Target: an elastic constant C33 of 731 GPa, within 20 GPa, among 9 crystals that contain tungsten. Calculations run one candidate at a time, with SevenNet-l3i5 in SevenNet 0.13.0. Each candidate and its mean nearest-neighbour distance, computed earlier:

```
candidate         mean nearest-neighbour distance (Å)
CoNiW2Si2 (R-3m)                                 2.39
TiWC (P3m1)                                      2.11
TaWSi3Ge (P4mm)                                  2.66
HfWCN (P4/mmm)                                   2.16
CrW7N8 (P3m1)                                    2.13
WN (wurtzite)                                    2.01
Ag3W (I4/mmm)                                    2.89
TaWC (P3m1)                                      2.14
Ta2NbWP4 (P3m1)                                  2.51
```

The choice follows earlier results for crystals that contain tungsten: those with a larger mean nearest-neighbour distance mostly have a lower elastic constant C33.

The search begins with TaWSi3Ge, whose elastic constant C33 is 407 GPa.

That is below the target, so the next candidate should have a smaller mean nearest-neighbour distance: HfWCN, whose mean nearest-neighbour distance is 2.16 Å. It gives 693 GPa.

Linear estimate from the last two results: a mean nearest-neighbour distance of about 2.09 Å. Next is TiWC (2.11 Å), the closest left, with 371 GPa.

Contrary to the rule of thumb, TiWC moved away from the target, so the mean nearest-neighbour distance is not all that matters. The search continues. Since the value is too low, WN is tried next for its smaller mean nearest-neighbour distance of 2.01 Å. It gives 734 GPa.

This is the crystal sought, and the search ends.